### Which of the crystals that contain phosphorus has the maximum atomic spin moment we want

Among 12 crystals that contain phosphorus, I searched for one with a maximum atomic spin moment of 4.6 μB, within 0.2 μB. The calculations used PBE+U in VASP, one candidate per run. Each candidate's volume per atom is known from earlier calculations, as follows:

```
candidate   structure  volume per atom (Å³)
BaV2P4O14         P-1                  14.2
Gd2TlP2        Cmc2_1                  24.4
MnNiPO5          C2/c                  11.2
Sr2MnP2O8        C2/m                  15.2
Ni2AsP2O10     P2_1/m                  12.2
Ni2P3O10       P2_1/m                  11.7
MnFe3P4O16         Pm                  12.0
Eu2Mn12P7         P-6                  13.2
BaEuPbP2       Cmc2_1                  30.8
KMnPO4            P-1                  15.9
MnZn2P2O9        I4cm                  13.5
Fe3PO7            R3m                  12.0
```

I went by a trend seen in earlier results for crystals that contain phosphorus. Those with a larger volume per atom mostly have a larger maximum atomic spin moment.

The first candidate is BaEuPbP2. Its maximum atomic spin moment comes out as 6.7 μB. The result is above the target. I moved to a crystal with a smaller volume per atom, KMnPO4 with 15.9 Å³. It comes out at 4.6 μB. That settles it, after two runs in total.